Which of the crystals that contain hafnium has the wanted bulk modulus

We are looking for a bulk modulus of 217.39 GPa, within 4.00 GPa, among 11 crystals that contain hafnium. The bulk modulus is calculated for one crystal at a time, with PET-OMat-S in UPET 0.3.1. Here is the volume per atom of each candidate, taken from earlier calculations.

```
candidate              volume per atom (Å³)
ZrHf3Al4N8 (P-3m1)                     10.5
Hf3Ti3N4 (R32)                         12.7
HfTi2NbO8 (C222)                       12.9
Hf3Ga3Mo2 (P6_3/mcm)                   17.7
Hf4Ti2SiGeO16 (P-4m2)                  11.9
ZrHfN2 (I4_1/amd)                      11.9
HfV3O8 (C2/m)                          10.9
HfTaAlN3 (P3m1)                        10.4
HfMoC (P3m1)                           14.2
HfTi5C3N3 (Pm)                         10.3
Hf2CoNiSi2 (R3m)                       16.1
```

Earlier results for crystals that contain hafnium show that those with a larger volume per atom mostly have a lower bulk modulus. We use this to guide the choice. We start with Hf4Ti2SiGeO16, which gives 203.20 GPa. Since the result is too low, HfV3O8 comes next. Its volume per atom of 10.9 Å³ is smaller. The calculation gives 219.17 GPa. The result is close enough, so the search can stop here with this crystal.